Finding the biaxial strain in the (11-20) plane that gives HfSi2N4 (R3m) a chosen density

For HfSi2N4 (R3m) I look for the biaxial strain in the (11-20) plane at which the density comes to 7.06 g/cm³, within 0.01 g/cm³, using GFN1-xTB calculations in tblite. For this question I work with the settings -3, -2, -1 and 0 % only, because those are the ones at which a run can be done.

I begin at 0 %, which gives 6.82 g/cm³. So far the result is too low, and I know that stretching a crystal usually lowers its density. That points me to -1 %. It gives 6.90 g/cm³. The linear estimate from the last two runs is about -3.0 %. The nearest setting I can use is -3 %, and there I obtain 7.06 g/cm³. The result lies within the tolerance of the target, so I am done after three runs.